Here I looked for the pressure that gives ZrTiPb2O6 (Fm-3m) a lattice parameter a of 8.03 Å, allowing a deviation of 0.01 Å. All runs used r2SCAN in VASP. Keep in mind that we can only run the calculations at 0, 2.5, 5 and 7.5 GPa, so the answer has to be one of those settings.

I started at 0 GPa, which gives 8.09 Å. The current result is too high, and pressure usually shortens the lattice parameters. Putting those two together, the next setting to try was 5 GPa. It gave 8.02 Å. Since this is within the tolerance, the search is finished, with two runs in total. To hit 8.03 Å exactly, interpolation between the runs suggests a setting near 4.29 GPa.